We look for a crystal among 9 crystals that contain scandium whose density is 4.200 g/cm³, to within 0.100 g/cm³. Each candidate is calculated in turn with PBE, using GPAW. To guide the choice, the table below gives the known mean atomic mass of every candidate.

```
candidate	structure	mean atomic mass (u)
LaSc3Co4Te4	P-43m	85
YScInN3	Imm2	48
Sc2AlInN4	Cmmm	36
Y3ScO6	R3	41
Sc2MnS4Cl2	I4/mmm	38
ScBN2	C2/m	21
YScAl2N4	P3m1	30
Sc2AlN3	Immm	26
ScInNi2	Heusler	69
```

Since earlier results for crystals that contain scandium show that a higher mean atomic mass mostly goes with a higher density, the mean atomic mass serves as a guide in this search. We start with YScInN3, which gives 6.163 g/cm³. Since the value is too high, the next candidate is Sc2AlN3, with a lower mean atomic mass of 26 u. Its result is 4.169 g/cm³. The result for Sc2AlN3, 4.169 g/cm³, meets the target, so the search ends here.